I want to find which of the 13 crystals of two elements reaches a shear modulus of 16.37 GPa, within 2.00 GPa. To answer this I calculate one candidate at a time with SevenNet-0 in SevenNet.

From earlier calculations I already have the mean nearest-neighbour distance of every candidate. They are listed here.

```
candidate,structure,mean nearest-neighbour distance (Å)
Cu2Ge,antifluorite,2.45
Li4Mg,C2/m,2.85
RbCl,rock salt,3.36
Cu5Pt,C2/m,2.54
RbF,zinc blende,2.73
Ta3Au,Pm-3n,2.70
MnFe5,C2/m,2.43
NbW3,P4/mmm,2.78
Ag3W,Cu3Au type,2.92
Ni2W3,P4/mmm,2.65
ThSn3,Cu3Au type,3.37
SnSe,rock salt,3.03
PbBi,P4/mmm,3.49
```

Earlier results for crystals of two elements show that those with a larger mean nearest-neighbour distance mostly have a lower shear modulus. This relation guides the choice among the candidates.

1. For RbF, the first candidate, I get 9.50 GPa.
2. Since the result is below the target, I picked a crystal with a smaller mean nearest-neighbour distance: Ni2W3, at 2.65 Å. It gives 40.89 GPa.
3. Linear estimate from the last two results: a mean nearest-neighbour distance of about 2.71 Å. Nearest remaining candidate: Ta3Au, with 2.70 Å. Result: 40.76 GPa.

Result: no match. Based on the results so far and the search rule, the crystal I am looking for should have a mean nearest-neighbour distance between 2.70 Å and 2.73 Å, but none of the untried candidates falls in that range. The closest was RbF, at 9.50 GPa. Total effort: three runs.